## Tuning the volume per atom of SnBr2 (Pnma) by biaxial strain in the (001) plane

This entry tracks a search for the biaxial strain in the (001) plane that brings the volume per atom of SnBr2 (Pnma) to 28.83 Å³, within 0.03 Å³, using vdW-DF-C09 calculations in SIESTA. Calculations are available only at the following settings: -3.6, -2.4, -1.2 and 0 %.

Starting from -1.2 %, the first result is 29.11 Å³. The value so far is too high. Since stretching a crystal usually gives it more volume, the next setting to try is -3.6 %, which gives 28.85 Å³. That is close enough to the target of 28.83 Å³, and the search ends.